The task is to find, among 10 crystals that contain gallium, one whose band gap is 1.89 eV within 0.20 eV. Calculations use r2SCAN in the unnamed code, one crystal at a time. Known mean nearest-neighbour distance of the candidates, from earlier calculations, is listed below.

| candidate | structure | mean nearest-neighbour distance (Å) |
|---|---|---|
| Ga3Sb2As | Cmc2_1 | 2.526 |
| AlGaI6O18 | P3 | 1.824 |
| Ga4SiSnO10 | Amm2 | 1.864 |
| V3Ga | Pm-3n | 2.447 |
| InGaZnO4 | Imma | 2.019 |
| Mg2GaAgSe4 | I-42m | 2.486 |
| ScGaO3 | R32 | 1.993 |
| ZnAl3GaCdO8 | R3m | 1.941 |
| AlGaO3 | R3c | 1.879 |
| Al6GaP7 | Cm | 2.370 |

The choice is guided by earlier results for crystals that contain gallium: where the mean nearest-neighbour distance is larger, the band gap is mostly smaller.

Calculated first, InGaZnO4 has a band gap of 2.29 eV.

Above the target. A larger mean nearest-neighbour distance is tried with Al6GaP7 (2.370 Å), which gives 1.92 eV.

With this result the search is complete: this crystal meets 1.89 eV.